Search among films with (11-20) faces for a target ionisation energy

PBE calculations in Quantum ESPRESSO are run one candidate at a time to find which of 9 films with (11-20) faces has an ionisation energy of 5.811 eV, within 0.050 eV. Each candidate's band gap, known from earlier calculations, is given in the following table.

```
candidate,crystal structure,film,band gap (eV)
ZnCdTeSe(11-20),R3m,4.4 Å,2.051
ZnSiN2(11-20),R-3m,8.5 Å,1.292
GeTe(11-20),R3m,4.2 Å,0.527
PbAs2O6(11-20),P-31m,7.5 Å,2.889
ScAlInN3(11-20),P3m1,9.4 Å,0.374
Al5As4P(11-20),R3m,8.0 Å,1.196
BaCd2TeC(11-20),P3m1,4.4 Å,0.683
Ga2In3As3P2(11-20),R3m,4.2 Å,1.687
Al5AsP4(11-20),R3m,7.9 Å,1.331
```

For films with (11-20) faces, earlier results indicate that the ionisation energy is mostly higher where the band gap is larger, which informs the choice of candidate.

For the first candidate, PbAs2O6(11-20), the result is 7.253 eV. Ga2In3As3P2(11-20) follows, as its band gap of 1.687 eV is smaller and the last result was too high. The result is 5.316 eV. Drawing a straight line through the last two results points to a band gap of about 1.994 eV. ZnCdTeSe(11-20), with 2.051 eV, is nearest among those left and gives 5.579 eV. After three runs, no crystal matching the target of 5.811 eV was found. The results and the search rule place the required band gap between 2.051 eV and 2.889 eV. No remaining candidate lies in this interval. Closest so far: ZnCdTeSe(11-20), with 5.579 eV.